The task is to find the pressure at which the minimum direct gap of Mg2SnO4 (spinel) reaches 3.59 eV, within 0.02 eV. We answer it with HSE03 calculations in VASP 6.6.1. The calculations use crystal structures that had already been relaxed with another method, PBEsol. Calculations are available only at 0, 2.5, 5 and 10 GPa, so the answer has to be chosen from among these settings.

We begin at 0 GPa and obtain 3.44 eV.

We started at one end of the available settings, and the value there is too low. Only the settings on the opposite side can help, so the next run uses 2.5 GPa and yields 3.52 eV.

Drawing a straight line through the last two results, we expect the target near 4.7 GPa. We therefore run at 5 GPa, the closest available setting, and obtain 3.60 eV.

This meets the target of 3.59 eV within the tolerance, which ends the search.